The task: find among 12 films with (100) faces that contain aluminium one whose work function is 3.522 eV, within 0.040 eV. I worked through the candidates one at a time with PBEsol in VASP 6.6.1. For each candidate, the mean nearest-neighbour distance is known from earlier calculations. Here are the values.

```
candidate         crystal structure                    film  mean nearest-neighbour distance (Å)
Al5Ni2(100)                    C2/m                   8.9 Å                                 2.43
Al3Ni2Ru(100)                  Cmmm                   8.1 Å                                 2.46
Al2CoCu(100)                 Pmn2_1                   6.2 Å                                 2.43
Al2Ni(100)                     C2/m                  19.2 Å                                 2.48
Al2CoNi(100)                   Pmma                   6.1 Å                                 2.41
Lu2Al2SiGe(100)                Imm2                   4.0 Å                                 2.61
Al2GaSb3(100)                  Imm2                   6.5 Å                                 2.66
Al5CoNi2Rh2(100)               C2/m                  11.7 Å                                 2.43
BaSrAl8(100)                      –  9 Å, Ba at the surface                                 2.79
Al2In3(100)                       –  8 Å, Al at the surface                                 2.87
Al4Ni3Pt(100)                  Cmmm                  14.6 Å                                 2.47
SrAl4(100)                   I4/mmm                   8.8 Å                                 2.79
```

Among films with (100) faces that contain aluminium, earlier results suggest that a larger mean nearest-neighbour distance mostly goes with a smaller work function. That gave me a way to choose. The first candidate is Al2CoCu(100), and its work function comes out as 4.760 eV. That is too high, so next comes a crystal with a larger mean nearest-neighbour distance: BaSrAl8(100), with 2.79 Å. It gives 3.496 eV. So this is the crystal the search was meant to find.